Using MACE-MPA-0 in MACE 0.3.16, we search for the biaxial strain in the (0001) plane that gives Hf2Ta3V2C7 (R3m) a mean nearest-neighbour distance of 2.188 Å, within a tolerance of 0.002 Å. Calculations can be done at -1.2, 0, +1.2 and +2.4 % and at no other settings.

Our first calculation is at 0 %, and it gives 2.200 Å. The current value is too high. From physics, stretching a crystal usually moves its atoms apart, so the search moves on to -1.2 %. The result is 2.188 Å. This is within the tolerance, and no further runs are needed.